Screening crystals that contain gallium for a target band gap

Among 12 crystals that contain gallium, one with a band gap of 4.901 eV, within 0.100 eV, is sought. Each candidate gets its own LDA calculation in Quantum ESPRESSO.

The candidates, with mean nearest-neighbour distance as known from earlier calculations:

```
candidate,structure,mean nearest-neighbour distance (Å)
Al4GaInN6,P3m1,1.900
Ga2AsN,P-4m2,2.113
GaAlAs2,P3m1,2.431
Sc2GaN3,I4/mmm,2.135
GaPO4,I-4,1.581
GaIn7As2P6,Pm,2.484
GaN,zinc blende,1.931
Ga2Fe4Co,R-3m,2.377
KGaCuAs2,P-4m2,2.603
GaAl3N4,Pm,1.884
Sc2AlGaO6,P-6m2,1.921
Ga5CdP4,R3m,2.345
```

For crystals that contain gallium, earlier calculations found a smaller band gap mostly where the mean nearest-neighbour distance is larger. The next candidate is picked on that basis. First candidate: Ga2AsN, with a band gap of 0.000 eV. Since the value is too low, GaAl3N4 is tried next for its smaller mean nearest-neighbour distance of 1.884 Å. It gives 3.723 eV. To raise the result, the next crystal has a smaller mean nearest-neighbour distance: GaPO4, at 1.581 Å. Its calculation gives 4.840 eV. Found after three runs: this crystal is within the tolerance of the target value.